# Searching films with (11-20) faces for a wanted surface energy

Our candidates are 13 films with (11-20) faces. The goal is a surface energy of 1.88 J/m², within 0.07 J/m². Each calculation uses SevenNet-0 in SevenNet 0.13.0 and covers one crystal.

From earlier calculations, each candidate has a known mean nearest-neighbour distance. The table collects them.

| candidate | crystal structure | film | mean nearest-neighbour distance (Å) |
|---|---|---|---|
| NiAs(11-20) | NiAs type | 3.6 Å | 2.334 |
| NiSe(11-20) | R3m | 4.9 Å | 2.317 |
| Mg3ZnO4(11-20) | R-3m | 6.0 Å | 2.009 |
| SiPbC2(11-20) | P3m1 | 6.8 Å | 2.007 |
| MgB2(11-20) | P6/mmm | 7.6 Å | 1.935 |
| Co3Ge2(11-20) | P-6m2 | 7.9 Å | 2.347 |
| AlInSbP(11-20) | P3m1 | 8.5 Å | 2.523 |
| SnPb4Se3S2(11-20) | R-3m | 8.6 Å | 2.776 |
| Nb2CO(11-20) | P-6m2 | 4.5 Å | 2.151 |
| TiAlO3(11-20) | R-3 | 9.9 Å | 1.870 |
| TiNb3CN3(11-20) | R3m | 6.2 Å | 2.046 |
| AlGaSbAs(11-20) | P3m1 | 4.2 Å | 2.488 |
| B2SbP(11-20) | P3m1 | 5.2 Å | 1.961 |

Among films with (11-20) faces, a larger mean nearest-neighbour distance mostly goes with a lower surface energy, according to earlier results. That helps us pick the next candidate.

We start with AlInSbP(11-20). The result is 0.28 J/m².

Too low. The next candidate should have a smaller mean nearest-neighbour distance. We choose MgB2(11-20), whose mean nearest-neighbour distance is 1.935 Å, and get 2.22 J/m².

The linear estimate from the last two results is a mean nearest-neighbour distance of about 2.038 Å. TiNb3CN3(11-20), at 2.046 Å, is the nearest one left. Its result is 1.89 J/m².

The search is over after three runs: this crystal is the one we were looking for.